The task: among 13 crystals that contain aluminium, find one whose effective hole mass is 0.73 mₑ, within 0.05 mₑ. We run PBE in CP2K for one crystal at a time. Before these calculations, the structures had been relaxed with LDA.

From earlier calculations, each candidate has a known band gap. The table collects them.

| candidate | structure | band gap (eV) |
|---|---|---|
| GaAlSb2 | Cm | 0.387 |
| YScAlN3 | Imm2 | 0.485 |
| AlGaInN3 | P2_1 | 1.879 |
| Al2Ga3As2P3 | R3m | 1.304 |
| LuScAl2O6 | I-42m | 3.063 |
| LuScAlN3 | Imm2 | 0.339 |
| LaScAlBiO6 | R3 | 2.853 |
| Al5SbAs3P | R3m | 0.400 |
| AlGaIn4N6 | P3m1 | 0.398 |
| AlInO3 | P6_3/mmc | 2.527 |
| YAlGaN3 | P3m1 | 0.960 |
| LuYAl2O6 | I-42m | 3.842 |
| Al2Ga2In3P7 | R3m | 1.059 |

To choose, we use what earlier results show for crystals that contain aluminium. Those with a larger band gap mostly have a larger effective hole mass as well.

1. First candidate: AlInO3. Its effective hole mass is 1.45 mₑ.
2. That is too high. So next we pick a crystal with a smaller band gap: Al2Ga3As2P3, at 1.304 eV. It gives 0.23 mₑ.
3. The linear estimate from the last two results is a band gap of about 1.805 eV. AlGaInN3, at 1.879 eV, is the nearest one left. Its result is 0.49 mₑ.

After three runs, the search stops here without a match. The results so far, read together with the rule that guided the search, put the wanted band gap between 1.879 eV and 2.527 eV. None of the untried candidates falls in that range. The closest result was for AlGaInN3, at 0.49 mₑ.